# Finding a target formation energy in crystals of space group I4/mcm

We search 10 crystals of space group I4/mcm for one with a formation energy of -2.00 eV/atom, within 0.10 eV/atom. Each candidate is calculated separately with PBEsol in CP2K.

For each candidate, the volume per atom is known from earlier calculations:

```
candidate  volume per atom (Å³)
KHCl2                     23.28
CaTiO3                    11.14
AlBiO3                    10.98
GaInO3                    10.99
SrHfO3                    13.47
SrSnO3                    13.77
RuSn2                     20.16
GaInS3                    19.91
LaAlO3                    10.95
Al5Pt                     16.91
```

In crystals of space group I4/mcm, a higher formation energy mostly goes with a larger volume per atom, according to earlier results. This guides the search.

The search begins with GaInO3. The result is -1.48 eV/atom. The value is above the target. We move to a smaller volume per atom and try LaAlO3 (10.95 Å³), which gives -3.35 eV/atom. That falls short. A larger volume per atom should help, so we take AlBiO3 with 10.98 Å³. It yields -2.03 eV/atom. The result meets the target of -2.00 eV/atom, so this is our crystal.